### Finding a target maximum zone-centre phonon frequency without LO shift among crystals that contain titanium

The runs below search 10 crystals that contain titanium for one whose maximum zone-centre phonon frequency without LO shift is 641 cm⁻¹, allowing 20 cm⁻¹ either way. Each run covers one candidate and uses r2SCAN in GPAW 26.7.0.

The following table collects the volume per atom of the candidates, as found in earlier calculations.

```
candidate                  volume per atom (Å³)
TiH2 (I4/mmm)                              7.11
TiMo (Cmmm)                               15.85
TiAlNi2 (Heusler)                         12.51
TiC (rock salt)                           10.16
TiTaRu2 (Heusler)                         15.16
MgTiO3 (cubic perovskite)                 11.10
Ti3Cu (Cu3Au type)                        15.53
TiAl (P4/nmm)                             16.34
TiGe (NiAs type)                          17.87
TiCoBi (half-Heusler)                     17.87
```

Among crystals that contain titanium, earlier results suggest that the maximum zone-centre phonon frequency without LO shift mostly falls as the volume per atom rises. The search uses this to choose the next candidate.

1. The search starts with TiCoBi, whose maximum zone-centre phonon frequency without LO shift turns out to be 242 cm⁻¹.
2. To bring the result up, the search picks a crystal with a smaller volume per atom: TiTaRu2 (15.16 Å³). It gives 223 cm⁻¹.
3. With TiTaRu2, the result went the wrong way. This shows that the volume per atom is not the only factor, and the search continues from here. To bring the result up, the search picks a crystal with a smaller volume per atom: MgTiO3 (11.10 Å³). It gives 646 cm⁻¹.

It matches the target of 641 cm⁻¹, so the search ends here.